I looked for the pressure that brings the lattice parameter c of CuRuWMo (Pmm2) to 4.667 Å, within 0.003 Å, using PET-MAD-S 1.6 in UPET. We can only run at 0, 2.5, 5, 7.5 and 10 GPa, which means the closest match among those is the best we can report.

First run: 0 GPa, giving 4.701 Å. The current value is too high, and pressure usually shortens the lattice parameters. That makes 5 GPa the sensible next step. It gave 4.669 Å. Good enough, as it's inside the tolerance, and the search ends there.